Selecting among crystals of three elements by Young's modulus

This section searches 9 crystals of three elements for a Young's modulus of 185.1 GPa, with a tolerance of 9.0 GPa. The calculations use revPBE in the unnamed plane-wave code and proceed candidate by candidate. Earlier calculations give the volume per atom of every candidate. These values are collected in the following table.

```
candidate                  volume per atom (Å³)
TaCrC2 (P4/mmm)                           10.46
BaBe3O4 (P-62c)                           11.24
Al3As2P (Cmc2_1)                          22.93
NbCrC2 (P4/mmm)                           10.44
AlSbO3 (cubic perovskite)                 10.80
AlBiO3 (cubic perovskite)                 11.11
AlRuO3 (cubic perovskite)                 10.39
CrMoC2 (P4/mmm)                            9.85
ScAlO3 (cubic perovskite)                  9.86
```

Among crystals of three elements, a larger volume per atom has in earlier results mostly gone together with a lower Young's modulus. The search draws on this tendency.

Starting with ScAlO3, we obtain 307.0 GPa. Too high a result points to a crystal with a larger volume per atom. The choice is BaBe3O4, with 11.24 Å³. It yields 183.4 GPa. The result for BaBe3O4, 183.4 GPa, meets the target. In total, two runs were needed.